**Choosing the pressure for a set volume per atom in GaIn5As3N3 (P3m1)**

The task is to find the pressure at which GaIn5As3N3 (P3m1) has a volume per atom of 16.076 Å³, within 0.100 Å³. The calculations use MACE-MPA-0 in MACE 0.3.16. Runs are possible only at 0, 5, 10 and 20 GPa.

The search begins at 5 GPa, which gives 16.725 Å³. So far the value is too high. It is known that pressure lowers the volume per atom. This points to 20 GPa as the next setting. The result is 15.164 Å³. Joined by a straight line, the last two runs reach the target at about 11.2 GPa. So the next run is at 10 GPa, the nearest setting available. It gives 16.096 Å³. This is within the tolerance of the target. The search ends with three runs in total.